## Which biaxial strain in the (0001) plane brings Li3LaBi2 (P-3m1) to the wanted in-plane stress

To find the biaxial strain in the (0001) plane at which the in-plane stress of Li3LaBi2 (P-3m1) comes to 0.88 GPa (within 0.20 GPa), I did a series of PET-OMat-S calculations with UPET. Keep in mind that the calculations can only be done at -2, -1, +1 and +2 %.

At -1 %, the first result was -0.86 GPa. With the current value too low, and given that more stretching needs more tensile stress, the sensible next step was +2 %. It produced 1.50 GPa. Drawing a straight line through the last two results puts the target near +1.2 %, so I went to the closest setting, +1 %, and got 0.78 GPa. Since that falls inside the tolerance, no further runs were needed. In total it took three runs.